At which pressure does the minimum direct gap of B3AsP2 (Pmm2) reach 1.801 eV, within 0.008 eV? We answer this with GFN1-xTB calculations in tblite. Keep in mind that runs are possible only at 0, 4, 8 and 16 GPa.

The starting run at 8 GPa comes out at 1.728 eV.
We are below the target and need a second point to find the direction. At 16 GPa the result is 1.654 eV.
A linear estimate from the last two runs puts the target near 0.1 GPa. We run at 0 GPa, the closest available setting, and get 1.805 eV.
That is close enough. The setting we were looking for is 0 GPa, with 1.805 eV, found in three runs.

The table below lists every run described above, in the order in which it was made.

```
pressure (GPa)  minimum direct gap (eV)
8                                 1.728
16                                1.654
0                                 1.805
```